Among 15 films that contain hafnium, which one has an ionisation energy equal to 6.5 eV, to within 0.1 eV? We answer this by calculating the ionisation energy of candidates in turn, using PBE in Quantum ESPRESSO.

The following table lists the band gap of the candidates, as found in earlier calculations.

| candidate | crystal structure | film | band gap (eV) |
|---|---|---|---|
| Li2HfF6(11-20) | P-31m | 10.1 Å | 4.776 |
| Hf2S3O(001) | P2_1 | 6.6 Å | 1.657 |
| HfTiO4(100) | Pmn2_1 | 5.9 Å | 4.139 |
| HfGeO4(100) | I-4m2 | 5.8 Å | 2.439 |
| MgHfN2(110) | I-42d | 8.6 Å | 1.247 |
| Hf2Sn3O10(110) | – | 7 Å, Hf at the surface | 1.687 |
| Sr2ZrHfO6(001) | P2_1/c | 5.9 Å | 3.145 |
| HfTiSe4(010) | P2_1/m | 7.7 Å | 0.787 |
| HfAlN2F(11-20) | P-6m2 | 10.0 Å | 0.514 |
| HfSiC2(11-20) | R3m | 9.9 Å | 0.777 |
| MgHf2O5(001) | Cmcm | 5.2 Å | 3.244 |
| HfSiO4(001) | I4_1/a | 5.3 Å | 4.381 |
| HfSnO4(100) | P-42_1m | 9.7 Å | 2.388 |
| HfTiSi2C4(11-20) | P3m1 | 8.1 Å | 0.967 |
| ZrHfO4(001) | P2_1/c | 10.8 Å | 3.558 |

Previous results for films that contain hafnium suggest that a larger band gap generally accompanies a higher ionisation energy. The choice of candidate is guided by this. We begin with HfTiSi2C4(11-20), and its ionisation energy is found to be 4.0 eV. That is too low, so we turn to a crystal with a larger band gap: ZrHfO4(001), whose band gap is 3.558 eV. It gives 6.5 eV. So this is the crystal we were seeking, and no further candidates need be examined.